**Searching crystals of two elements for a chosen shear modulus**

Among 10 crystals of two elements, we look for a shear modulus of 62.63 GPa, within 3.00 GPa. Calculations with SevenNet-l3i5 in SevenNet handle one candidate at a time.

Earlier calculations already give the mean nearest-neighbour distance of each candidate. The table below lists them.

| candidate | structure | mean nearest-neighbour distance (Å) |
|---|---|---|
| Ta8C5 | R-3m | 2.1947 |
| Si5Sn3 | Pm | 2.4688 |
| V2Mn | CdI2 type | 2.5219 |
| Co7Ru | Amm2 | 2.4840 |
| Mn3Sb | Cu3Au type | 2.6959 |
| In2Pd | P4/mmm | 2.8533 |
| CuAu3 | Cu3Au type | 2.8669 |
| La2O3 | P-4m2 | 2.4202 |
| Zr3O2 | R-3c | 2.2764 |
| MgAu | CsCl type | 2.8652 |

Past calculations on crystals of two elements point to a trend. A larger mean nearest-neighbour distance mostly comes with a lower shear modulus. This guides the choice of candidates.

The first candidate is CuAu3. Its shear modulus comes out at 23.25 GPa. The result is too low. The next pick is V2Mn, with a smaller mean nearest-neighbour distance of 2.5219 Å. It returns 61.71 GPa. This crystal matches 62.63 GPa closely enough. The search is over.